# Finding a crystal with a chosen Debye temperature among crystals of space group Pmm2

This part records a search among 11 crystals of space group Pmm2 for a Debye temperature of 738.5 K, within 9.0 K. Each candidate was calculated on its own with PET-OMat-S in UPET 0.3.1.

I already had the mean atomic mass of each candidate. The list follows.

| candidate | mean atomic mass (u) |
|---|---|
| NiW | 121 |
| Co2NiPtSi4 | 60 |
| Mg2InAu | 90 |
| Nb2NiPt | 110 |
| WMoN2 | 77 |
| TaNb3Bi2As2 | 128 |
| Co2NiMo | 68 |
| AlIn3SbAsP2 | 79 |
| Al3Ni3Ru2 | 57 |
| ZrVN2 | 43 |
| NiPdSiGe | 66 |

The choice of candidates follows earlier results for crystals of space group Pmm2: there, those whose mean atomic mass is higher mostly have a Debye temperature that is lower.

I calculated Nb2NiPt first. The result was 319.5 K. The result was below the target, so the next run was ZrVN2, with its lower mean atomic mass of 43 u. It gave 738.9 K. The value is close enough to 738.5 K, so this crystal is the one I wanted, found after two runs.